# Locating the number of layers at which GaInSe2 (C2/m) reaches a set minimum direct gap

For GaInSe2 (C2/m), we look for the number of layers at which the minimum direct gap equals 0.924 eV to within 0.020 eV. Each run uses PBE+D3(BJ) in the unnamed plane-wave code. Calculations can be done at 1, 2, 3 and 4 layers only, which sets the resolution of the answer.

The first run, at 3 layers, gives 0.967 eV. This is too high, and one run does not show which way to go. A second run at 2 layers gives 1.100 eV. Since the last step moved away from the target, we try 4 layers on the other side. The result is 0.917 eV. The result is close enough to 0.924 eV, and no further runs are needed.